Let us ask at what strain along [010] under uniaxial stress the volume per atom of PtSi (Pnma) equals 14.917 Å³, allowing a tolerance of 0.009 Å³. The answer comes from calculations with PBEsol, made in VASP 6.6.1. Only a discrete set of settings can be examined here, namely -1, 0, +1 and +2 %.

Starting at 0 %, we find 14.892 Å³. The value so far is too low. Since stretching a crystal usually gives it more volume, the next setting lies on the side that corrects this, and it is +2 %. It gives 14.982 Å³.

A straight line through the last two points meets the target at about +0.6 %. The nearest available setting, +1 %, yields 14.939 Å³. Here the search finds no suitable setting. The target of 14.917 Å³ falls between the results for 0 % and +1 %, yet both miss it by more than the tolerance. The best available choice is +1 %, with 14.939 Å³. Linear interpolation between the two results suggests the target would be met at about +0.5 %.